To find the share of Hf replaced by Zr at which the density of HfWN2 (P-6) comes to 14.290 g/cm³ within 0.200 g/cm³, we ran PBEsol calculations in VASP. Only the settings 0, 33.3, 66.7 and 100 % were available for the runs.

At 100 %, the first calculation gave 10.794 g/cm³. After the first run at the end of the range gave too low a value, the only settings left were on one side of it. We ran 66.7 % next. The result was 11.915 g/cm³. The direction was right, but the step fell short. We went further, to 0 %, and got 14.205 g/cm³. That result met the target of 14.290 g/cm³, and no further runs were made.